**Looking for the biaxial strain in the (010) plane that gives WMo3Te8 (Imm2) the wanted density**

Task: tune the biaxial strain in the (010) plane until WMo3Te8 (Imm2) has a density of 8.025 g/cm³, within 0.020 g/cm³. All runs are rev-vdW-DF2 in VASP 6.6.1. The available settings are limited to 0, +1, +2 and +3 %, and the answer must be sought among these.

First run at 0 %: 8.138 g/cm³.

The value so far is too high. Since stretching a crystal usually lowers its density, the next run uses +2 %, which gives 7.906 g/cm³.

Drawing a straight line through the last two points puts the target near +1.0 %. So next is +1 %: 8.020 g/cm³.

This falls within the tolerance of the target, and the search ends after three runs.